Tuning the maximum zone-centre phonon frequency without LO shift of HfSe2 (CdI2 type) through the biaxial strain in the (0001) plane

Using SIESTA with LDA, we search for the biaxial strain in the (0001) plane at which the maximum zone-centre phonon frequency without LO shift of HfSe2 (CdI2 type) comes to 216.5 cm⁻¹ within 0.8 cm⁻¹. Runs can be carried out at -1.5, -0.75, 0, +0.75 and +1.5 % but not in between or beyond these settings.

The search begins at 0 %, with a result of 219.9 cm⁻¹. This is too high, and a single run does not show which way to go, so a second run follows at −1.5 %. It gives 227.3 cm⁻¹. A linear estimate through the two most recent results points to about +0.69 %. At +0.75 %, the nearest setting available, we get 216.1 cm⁻¹. That is within the tolerance, so the search stops here.